Which of 13 crystals of space group P-6m2 that contain bromine has a density of 5.85 g/cm³, within 0.10 g/cm³? To answer this, the density is calculated for one candidate at a time with r2SCAN in VASP.

The table below gives the known mean atomic mass of each candidate.

| candidate | mean atomic mass (u) |
|---|---|
| Tl3Br2Cl | 134.73 |
| KSnPBr2 | 69.72 |
| Cd2AsBr | 94.91 |
| KHfPBr2 | 81.67 |
| Na2BrN | 34.97 |
| RbPb2PBr2 | 115.11 |
| KSn2AsBr2 | 85.21 |
| Sn2SbBr | 109.77 |
| Mg2PBr | 39.87 |
| Na3BrCl2 | 36.63 |
| Zn2PBr | 60.41 |
| Sr2IBrCl2 | 75.49 |
| CsSn2AsBr2 | 100.84 |

The choice is guided by earlier results for crystals of space group P-6m2 that contain bromine: within that group, those with a higher mean atomic mass mostly show a higher density.

The first calculation, for Na3BrCl2, yields 2.60 g/cm³. The value is too low. A crystal with a higher mean atomic mass is taken next, Sn2SbBr (109.77 u), and gives 5.68 g/cm³. On a straight line through the two latest results, the target corresponds to a mean atomic mass of about 113.81 u. Among the remaining candidates RbPb2PBr2 is nearest, with 115.11 u. Its value is 5.86 g/cm³. The crystal sought has therefore been found, after three runs.